I wanted to find the biaxial strain in the (001) plane at which Zr2HfNbN4 (Cmmm) has a density of 9.23 g/cm³, give or take 0.01 g/cm³, and used PBEsol in VASP 6.6.1 to get there. Runs are only possible at 0, +0.75, +1.5 and +2.25 %, so I'll stick to those.

I started at 0 % and got 9.32 g/cm³.

The result so far is too high, and stretching a crystal usually lowers its density. That points to +1.5 %, and the run there gave 9.14 g/cm³.

A linear estimate from the last two runs gives roughly +0.75 %, so the next run was at +0.75 %, the closest I can do, with 9.23 g/cm³.

That meets the target within the tolerance, after three runs.